The question was at which biaxial strain in the (001) plane the density of CsYHgSe3 (Cmcm) would reach 5.467 g/cm³, within 0.010 g/cm³. Calculations with PET-OMat-S in UPET 0.3.1 were used to answer it. No settings other than -1, 0, +1 and +2 % could be used for the runs.

A first run was made at 0 %. It gave 5.553 g/cm³. The current result was too high. As stretching a crystal usually lowers its density, the setting was moved to +2 %, where the value came out at 5.369 g/cm³. A straight line through the last two runs reached the target at about +0.9 %. The nearest available setting was +1 %, which gave 5.461 g/cm³. Since the value was within the tolerance, the search concluded, having required three runs in all.